**Finding the biaxial strain in the (111) plane that brings Ti3AlN (Pm-3m) to a chosen in-plane stress**

At which biaxial strain in the (111) plane does the in-plane stress of Ti3AlN (Pm-3m) reach -5.4 GPa, within 0.8 GPa? Calculations with PET-OMAD-S in UPET 0.3.1 answer this. Each candidate setting must come from this list: -3, -1.5, +1.5 and +3 %.

Starting at +1.5 %, we get 3.2 GPa.

The value so far is too high. Since more stretching needs more tensile stress, the next run moves to -3 %, which gives -7.7 GPa.

A linear estimate places the target around -2.1 %. We take the nearest setting, -1.5 %, and obtain -3.5 GPa.

The target of -5.4 GPa lies between the results for -3 % and -1.5 %, two neighbouring settings, yet neither result falls within the tolerance. The closer one is -1.5 %, with -3.5 GPa. A straight line between the two results reaches the target at about -2.2 %.